Which of 13 crystals of four elements has a minimum direct gap of 1.370 eV, within 0.100 eV? The minimum direct gap is calculated with PBEsol in SIESTA, one candidate at a time.

Earlier calculations already give the mean nearest-neighbour distance of every candidate. Listed below.

| candidate | structure | mean nearest-neighbour distance (Å) |
|---|---|---|
| KLaZr2O6 | Amm2 | 2.192 |
| Al2GaInO6 | R3 | 1.930 |
| GaCd2AgS4 | Pmn2_1 | 2.386 |
| Ba2YBiO6 | Fm-3m | 2.312 |
| Y2ScInN4 | I4/mmm | 2.312 |
| Rb2CuSbCl6 | P-3m1 | 2.752 |
| ScCuSO | R3m | 2.136 |
| TaNbAg2O6 | R-3 | 2.066 |
| LaScAl2O6 | Imm2 | 1.962 |
| Ga4SeC2S | I-4 | 2.111 |
| MgCdHgSe3 | P3m1 | 2.621 |
| Ba2TaAsO6 | Fm-3m | 2.191 |
| Zn4CdTe4S | Imm2 | 2.549 |

Earlier results for crystals of four elements show that those with a larger mean nearest-neighbour distance mostly have a smaller minimum direct gap. Used this to choose the next candidate.

Started with Zn4CdTe4S. Its minimum direct gap comes out at 1.042 eV. Result below target. Next candidate GaCd2AgS4, whose mean nearest-neighbour distance of 2.386 Å is smaller. It gives 1.169 eV. The last two results, joined by a straight line, meet the target at a mean nearest-neighbour distance of about 2.128 Å. Of the remaining crystals, ScCuSO (2.136 Å) is closest. It gives 1.204 eV. Too low, so next a crystal with a smaller mean nearest-neighbour distance: Ga4SeC2S (mean nearest-neighbour distance 2.111 Å), which gives 1.411 eV. This is the crystal sought (target 1.370 eV). Search stopped after four runs.